Here we search 11 crystals that contain indium for one whose band gap comes to 1.34 eV within 0.06 eV. Calculations with HSE06 in the unnamed code are run for one candidate at a time. The structures themselves come from an earlier relaxation with PBEsol, not from the method used for the properties.

The table below gives the known mean atomic mass of each candidate.

```
candidate           mean atomic mass (u)
InCuO (P-42m)                         65
Al3InSb3As (R3m)                      79
AlInSbAs (P3m1)                       85
Al2GaInSbAs3 (Cm)                     73
Al2In3SbP4 (Cm)                       64
AlGa2In3As6 (P3m1)                    80
In6SbAs4P (Cm)                        95
YSc2In3N6 (I4mm)                      51
GaIn6P7 (R3m)                         70
InSb (P4/nmm)                        118
LaIn2N3 (P-3m1)                       68
```

Our choice was guided by earlier results for crystals that contain indium, which show that those with a higher mean atomic mass mostly have a smaller band gap.

The first candidate is YSc2In3N6, and its band gap comes out as 1.61 eV. Since we are above the target, we look for a higher mean atomic mass. For Al2In3SbP4 it is 64 u, and the result is 1.59 eV. That lies above the target, so we move to Al2GaInSbAs3, which has a higher mean atomic mass of 73 u. The calculation gives 0.88 eV. A straight line through the last two results puts the target at a mean atomic mass of about 67 u. Of the candidates left, LaIn2N3 comes nearest, with 68 u, and it gives 1.30 eV. This crystal is therefore the one we set out to find, with 1.34 eV as the target, and no further candidates needed checking.